# Screening crystals of two elements for a chosen bulk modulus

In this section I try to find which of 13 crystals of two elements has a bulk modulus of 57.7 GPa to within 7.0 GPa, calculating the bulk modulus of one candidate after another with PET-OMat-S in UPET.

The volume per atom of each candidate is already known from earlier calculations and is listed in the table below.

| candidate | structure | volume per atom (Å³) |
|---|---|---|
| CuAu4 | C2/m | 16.8 |
| HfV | WC type | 18.3 |
| VPt4 | I4/m | 15.0 |
| Ni3Au | R-3m | 12.9 |
| NiPb2 | Pnnm | 24.1 |
| NiN | zinc blende | 10.1 |
| NdB6 | Pm-3m | 10.1 |
| RuRe | P3m1 | 14.4 |
| SiSn | Pmma | 27.7 |
| Au7Mo | Fm-3m | 17.9 |
| Co6Pd | C2/m | 11.6 |
| CrTe | rock salt | 23.5 |
| Fe2Co5 | C2/m | 11.1 |

Previous results for crystals of two elements reveal a tendency for a larger volume per atom to accompany a lower bulk modulus, and the candidates were chosen with this in mind.

Starting with NdB6, the bulk modulus comes out as 165.4 GPa. The value is above the target, so the search moves to a candidate with a larger volume per atom. This is HfV, whose volume per atom is 18.3 Å³, and it gives 110.7 GPa. From a linear estimate based on the last two results, the target lies at a volume per atom of about 26.2 Å³. I therefore chose SiSn, the nearest remaining candidate with 27.7 Å³, which gives 52.2 GPa. This value is sufficiently close to the target, so this crystal is the one the search was aiming for.